## Selecting from crystals of four elements by maximum atomic spin moment

The aim is to find, among 8 crystals of four elements, a crystal whose maximum atomic spin moment is 0.726 μB to within 0.100 μB. Candidates are calculated one after another using r2SCAN+SOC in VASP 6.6.1. The structures used here are those obtained from an earlier relaxation with r2SCAN.

For each candidate, the density of states near the Fermi level has already been calculated. These values are as follows.

| candidate | structure | DOS within 0.2 eV of the Fermi level (states/eV per atom) |
|---|---|---|
| MnCoRhGe | F-43m | 0.27 |
| LiYbRhSb | F-43m | 0.59 |
| Ca2LiRuO6 | I4/m | 0.31 |
| TaFePb2O6 | P4/mmm | 0.11 |
| Sr2LiRuO6 | I4/m | 0.37 |
| Ba2TaFeO6 | P4/mmm | 0.15 |
| Sr2TaFeO6 | P4/mmm | 0.14 |
| MnCoIrGe | F-43m | 0.25 |

For crystals of four elements, previous results indicate that the maximum atomic spin moment is mostly smaller where the density of states near the Fermi level is higher. The choice of candidates is guided accordingly. The first candidate is MnCoRhGe, with a maximum atomic spin moment of 3.592 μB. The last value being too high, LiYbRhSb follows, with a higher density of states near the Fermi level of 0.59 states/eV per atom. It returns 0.010 μB. The value lies below the target. Moving to a lower density of states near the Fermi level, the next choice is Sr2LiRuO6 (density of states near the Fermi level: 0.37 states/eV per atom), with the result 0.713 μB. This crystal therefore meets the requirement, and the search concludes after three runs.